Which crystal has a density of 2.82 g/cm³, within 0.20 g/cm³? There are 16 crystals that contain chlorine to choose from. We calculate the density for one at a time, with r2SCAN in GPAW 26.7.0.

We start from the mean atomic mass, which is known for all candidates:

| candidate | structure | mean atomic mass (u) |
|---|---|---|
| SrCl2 | fluorite | 52.8 |
| SnPbBiSbCl2O4 | Amm2 | 79.2 |
| RbKTiCl6 | F-43m | 42.8 |
| SnPbCl2F2 | P4mm | 72.5 |
| TlCl | zinc blende | 119.9 |
| Li2ICl | P4/mmm | 44.1 |
| Cs2HfPCl | P-6m2 | 102.1 |
| TaClF3 | cubic perovskite | 54.7 |
| K3SbCl6 | Fm-3m | 45.2 |
| CsGeBr2Cl | Cm | 80.2 |
| CsRbNaYCl6 | F-43m | 54.3 |
| K2SnI4BrCl | I4mm | 91.1 |
| CsCuCl2 | P4/nmm | 66.8 |
| NaClO4 | F-43m | 20.4 |
| LiCl | rock salt | 21.2 |
| Cu2HgCl4 | I-42m | 67.1 |

To choose, we look at earlier results for crystals that contain chlorine. There, a higher density mostly goes with a higher mean atomic mass.

First we calculate LiCl. This gives 2.10 g/cm³. The value is below the target. The next candidate should have a higher mean atomic mass. We take RbKTiCl6, whose mean atomic mass is 42.8 u. The result is 2.66 g/cm³. So this is the crystal we wanted. The search took two runs.